To find which of 14 crystals that contain oxygen reached a band gap of 1.36 eV, within 0.20 eV, candidates were calculated singly with HSE06 in VASP 6.6.1. The calculations started from structures that had already been relaxed with PBEsol. Before the search, the mean atomic mass was on hand for all candidates:

| candidate | mean atomic mass (u) |
|---|---|
| Y2Se2O (Pnma) | 70.35 |
| KNbO3 (cubic perovskite) | 36.00 |
| Ge2OF5 (C2/m) | 32.03 |
| Cs3Rb5O4 (Cm) | 74.17 |
| Mg2TiO4 (spinel) | 22.92 |
| Li2ZrMoO6 (R3) | 29.70 |
| ScAl2GaO6 (P-3m1) | 26.46 |
| HfTi3O8 (P2) | 37.51 |
| Ba2MnWO6 (Fm-3m) | 60.94 |
| Y3NbO7 (Cmcm) | 42.87 |
| LiH2ClO (Cmcm) | 12.08 |
| Li2NbBiO6 (R-3) | 41.18 |
| ZrSi3O8 (Pm) | 25.29 |
| ScAl2BiO6 (I-42m) | 40.39 |

Earlier results for crystals that contain oxygen showed that those with a higher mean atomic mass mostly had a smaller band gap, and this guided the choice.

First came KNbO3, and its band gap turned out to be 2.76 eV.

That was too high, so the next candidate had a higher mean atomic mass: Ba2MnWO6, with 60.94 u. It gave 2.02 eV.

Since the value was above the target, Y2Se2O was tried next, with a higher mean atomic mass of 70.35 u. The result was 2.60 eV.

The result for Y2Se2O moved away from the target, against the rule of thumb, so the mean atomic mass was not all that counted. The search went on. With the result too high, the next pick was Cs3Rb5O4, whose mean atomic mass was higher at 74.17 u. It gave 1.44 eV.

This crystal met the target, and the search ended there.